# A crystal with the wanted minimum optical phonon frequency among crystals of space group P-4m2 that contain phosphorus

Task: among 8 crystals of space group P-4m2 that contain phosphorus, locate one whose minimum optical phonon frequency lies within 3.0 cm⁻¹ of 62.2 cm⁻¹. Each candidate gets its own PET-MAD-S 1.6 calculation in UPET 0.3.1. For each candidate, the bulk modulus is already known from earlier calculations. The table collects these values.

```
candidate  bulk modulus (GPa)
RbSrInP2                20.33
Al2AsP                  72.53
Ga2PN                  122.67
B2PN                   228.37
AlInP2                  71.82
Al2PN                  134.09
ScAlP2                  75.46
AlIn5P6                 66.70
```

Within crystals of space group P-4m2 that contain phosphorus, earlier results show that a higher bulk modulus mostly means a higher minimum optical phonon frequency. The search relies on this rule for these crystals only.

The calculation for RbSrInP2, our first pick, gives 40.0 cm⁻¹. That is too low, so we move to a crystal with a higher bulk modulus: AlInP2, at 71.82 GPa. It gives 103.9 cm⁻¹. The result lies above the target. Next is AlIn5P6, whose bulk modulus is lower (66.70 GPa), and it yields 49.2 cm⁻¹. The search ends with no match after three runs. Judging by the results and the guiding rule, the wanted bulk modulus lies between 66.70 GPa and 71.82 GPa, but the untried candidates offer nothing there. The best result remains 49.2 cm⁻¹ for AlIn5P6.